Looking for an electron affinity of 4.05 eV within 0.05 eV among 12 films that contain sulfur, calculating one candidate at a time with PBEsol in GPAW 26.7.0.

Each candidate's band gap is known from previous calculations and listed below.

```
candidate,crystal structure,film,band gap (eV)
InTlS2(11-20),R-3m,5.8 Å,0.84
InCuTeS(11-20),R3m,4.2 Å,1.13
Li2LuBiS4(010),C2/m,7.7 Å,2.33
PbSnS2(10-10),R-3m,5.9 Å,0.45
GePbSeS(100),Pmn2_1,4.0 Å,1.10
Si2CSO(010),Cc,6.2 Å,3.59
Sc2SnS2O3(001),–,"10 Å, S at the surface",0.63
Hg3Te2S(11-20),P3m1,4.5 Å,1.30
NaBiS2(11-20),R-3m,16.1 Å,1.44
CaYAsS(110),P4/mmm,8.5 Å,0.34
Hg2TeS(11-20),P3m1,8.8 Å,0.88
Pb3SeS2(110),I4/mmm,12.0 Å,0.97
```

Earlier results for films that contain sulfur show that those with a larger band gap mostly have a smaller electron affinity, which helps pick the next candidate.

Starting with NaBiS2(11-20): 3.36 eV. Too low, so we chose PbSnS2(10-10), with a smaller band gap of 0.45 eV. It gives 4.07 eV. So this crystal is the one the search was after. Done after two runs.